# Selecting a crystal with a prescribed transverse speed of sound from crystals that contain sodium

Among 11 crystals that contain sodium, the aim is to find one whose transverse speed of sound equals 3.4 km/s to within 0.1 km/s. Candidates are calculated one after another with SevenNet-l3i5 in SevenNet. Each candidate's mean atomic mass is known in advance and appears in the following table.

| candidate | structure | mean atomic mass (u) |
|---|---|---|
| Na6BrCl5 | Cmmm | 33 |
| Na4InBH8Cl2O8 | P-4m2 | 18 |
| NaEuTl2 | P4/mmm | 146 |
| Na3Ta2SbO9 | P-3m1 | 46 |
| Ba6Na2BiSbO12 | R-3 | 63 |
| NaReO4 | I4_1/a | 46 |
| NaLi3B4O8 | P1 | 13 |
| NaZr2BiO6 | C2/m | 51 |
| Na2TaNbO6 | P4/mmm | 42 |
| Na2AlIn | F-43m | 47 |
| NaScPd6O8 | Pm-3 | 52 |

Within crystals that contain sodium, earlier results link a higher mean atomic mass to a smaller value of transverse speed of sound in most cases. The candidates are chosen accordingly. The search starts with NaZr2BiO6, whose transverse speed of sound comes out as 2.4 km/s. This result is too low, so the next candidate has a lower mean atomic mass: Na4InBH8Cl2O8, with 18 u. It gives 2.6 km/s. To raise the value, the next candidate is NaLi3B4O8, with a lower mean atomic mass of 13 u. Its result is 3.4 km/s. At 3.4 km/s, the result for NaLi3B4O8 satisfies the target, and the search ends here.